## Formation energy across crystals of space group Amm2 that contain selenium: searching for a target value

We have 13 crystals of space group Amm2 that contain selenium and want the one whose formation energy is -0.5162 eV/atom, give or take 0.0300 eV/atom. Each candidate is calculated separately with PET-OMAD-S in UPET 0.3.1.

The table below gives the known mean atomic mass of each candidate.

| candidate | mean atomic mass (u) |
|---|---|
| Pb5TeSe2S2 | 138.57 |
| ZnHg3TeSe2S | 123.09 |
| Mg4Te2SeS | 57.93 |
| Mg3ZnTeSe2S | 56.99 |
| Na4Au2SeC | 72.11 |
| GeSnSeS | 75.59 |
| Zn7HgTe2Se6 | 86.70 |
| Cd4SeS3 | 78.10 |
| Zn4SeS3 | 54.58 |
| Zn2CdHg5Se4S4 | 105.64 |
| CdCu2SnTeSe3 | 90.34 |
| TaCuSe3 | 96.28 |
| Zn4TeSe2S | 72.39 |

A rule of thumb from earlier work on crystals of space group Amm2 that contain selenium: where the mean atomic mass is higher, the formation energy is mostly higher. This guides the choice here. The calculation for Zn4SeS3, the first candidate, gives -0.7822 eV/atom. To bring the value up, the next candidate needs a higher mean atomic mass. That is Cd4SeS3, with 78.10 u, which gives -0.6112 eV/atom. A straight line through the last two results puts the target at a mean atomic mass of about 91.17 u. Of the remaining candidates, CdCu2SnTeSe3 comes nearest (90.34 u), and it gives -0.2811 eV/atom. A linear estimate from the last two results suggests a mean atomic mass of about 81.62 u. Among those left, Zn7HgTe2Se6 is closest with 86.70 u. Its result is -0.5336 eV/atom. With -0.5336 eV/atom, Zn7HgTe2Se6 is close enough to -0.5162 eV/atom. The search needed four runs.